Using PBE+D3(BJ) in VASP, we determine at which biaxial strain in the (0001) plane the volume per atom of ZrSnSeS3 (P3m1) comes to 21.77 Å³, within 0.06 Å³. For this question, results exist at -3.6, -2.4, -1.2 and 0 % only.

A first calculation at 0 % yields 23.00 Å³.

Because stretching a crystal usually gives it more volume, a result that is too high tells us which side to search on. The next run uses −1.2 % and gives 22.59 Å³.

A linear estimate from the last two results puts the target near −3.6 %. We run the closest available setting, −3.6 %, and obtain 21.78 Å³.

This meets the target within the tolerance, and the search stops after three runs.